# Screening crystals that contain yttrium for a prescribed band gap

The aim is to find, among 11 crystals that contain yttrium, a crystal whose band gap equals 0.511 eV to within 0.100 eV. Candidates are evaluated successively by WC calculations with FLEUR MaX-R8.1. The crystal structures were relaxed beforehand with r2SCAN.

Known values of mean atomic mass for the candidates are given below.

```
candidate,mean atomic mass (u)
YSn3 (Cu3Au type),111.3
YScO3 (R3c),36.4
YSc2InN4 (P2/m),43.7
YPd3 (Cu3Au type),102.0
Sr2YSbO6 (Fm-3m),48.2
LaYAl2O6 (P-3m1),37.8
YAg (CsCl type),98.4
YAl2 (cubic Laves),47.6
YSc2InN4 (Cmmm),43.7
YVNi2Sn2 (R3m),82.4
YHg (CsCl type),144.7
```

As earlier results for crystals that contain yttrium show, candidates whose mean atomic mass is higher usually have a band gap that is smaller. The search is steered by this trend.

1. The search starts with YPd3, which gives 0.000 eV.
2. The result being too low, the search proceeds to YAg, whose mean atomic mass of 98.4 u is lower. It returns 0.000 eV.
3. With the result too low, YVNi2Sn2 is selected for its lower mean atomic mass (82.4 u). Its calculated value is 0.364 eV.
4. This result is too low, so a crystal with a lower mean atomic mass is chosen next: Sr2YSbO6, with a mean atomic mass of 48.2 u. It gives 3.715 eV.

We report a negative outcome for this search. The available results, together with the rule used to guide it, place the mean atomic mass of the wanted crystal between 48.2 u and 82.4 u. No candidate that remains untested falls in this window. Among the crystals evaluated, YVNi2Sn2 came closest, with 0.364 eV.